# Matching a chosen maximum zone-centre phonon frequency without LO shift within crystals of space group P3m1

Of 13 crystals of space group P3m1, one is sought whose maximum zone-centre phonon frequency without LO shift is 661.5 cm⁻¹, within 20.0 cm⁻¹. Runs use MACE-MPA-0 in MACE 0.3.16, one candidate after another.

Each candidate has a known volume per atom from earlier calculations. They are as follows.

```
candidate,volume per atom (Å³)
ZnPbAsP,26.289
BaLiLaHf3O9,14.286
ZnGeAsP,21.986
GaInBi2,35.927
AlCoAg,14.345
Be2Cd2TeS3,21.565
Sc2BN3,11.723
Ta2VMoC2,12.826
HfSiSnC,18.130
ZnCd2S3,24.201
Ga2PN,16.102
Ni2Pt2MoSi4,15.094
ZrTiCrN3,9.952
```

Earlier results for crystals of space group P3m1 show that those with a larger volume per atom mostly have a lower maximum zone-centre phonon frequency without LO shift. This guides the choice here, though the rule is drawn from crystals of space group P3m1 only.

The first candidate is GaInBi2, with a maximum zone-centre phonon frequency without LO shift of 155.0 cm⁻¹.

That is too low, so next comes a crystal with a smaller volume per atom: Be2Cd2TeS3, at 21.565 Å³. It gives 582.4 cm⁻¹.

Joining the last two points with a straight line gives a volume per atom near 18.907 Å³. HfSiSnC, with 18.130 Å³, is nearest among the rest and gives 713.0 cm⁻¹.

The search stops here without a result. The target was 661.5 cm⁻¹. Going by the rule and the values gathered, the volume per atom should lie between 18.130 Å³ and 21.565 Å³, yet no candidate still to be tried falls within those bounds. HfSiSnC came closest, at 713.0 cm⁻¹.